**Share of Sb replaced by P as a control on the longitudinal speed of sound of GaSb (zinc blende)**

At which share of Sb replaced by P does the longitudinal speed of sound of GaSb (zinc blende) come to 4.309 km/s, within 0.100 km/s? Calculations with PBE+D3 in CP2K 2026.2 are used to answer this. Only the settings 0, 25, 75 and 100 % were available for the runs.

At 75 %, the first run yields 5.311 km/s. A second run at 100 % is needed, because the value is too high and one point alone does not show the direction. It gives 5.991 km/s. From a linear estimate through the last two runs, the target lies near 38 %, so the next run is at 25 %, the closest setting available. It gives 4.364 km/s. Here the target of 4.309 km/s is met within the tolerance, after three runs in total.